The question here is at which strain along [001] under uniaxial stress the volume per atom of SiGe (zinc blende) reaches 21.15 Å³, within 0.02 Å³. Calculations with PBEsol in the unnamed code answer it. Since the calculations can only be done at -3.6, -2.4, -1.2 and 0 %, the question really comes down to which of these settings gets closest.

A first run at 0 % gives 21.25 Å³. The current result is too high, and stretching a crystal usually gives it more volume. Putting those two together, the next setting to try was −1.2 %. It gave 21.14 Å³. So −1.2 % does it, with 21.14 Å³ against a target of 21.15 Å³. In total the search needed two runs.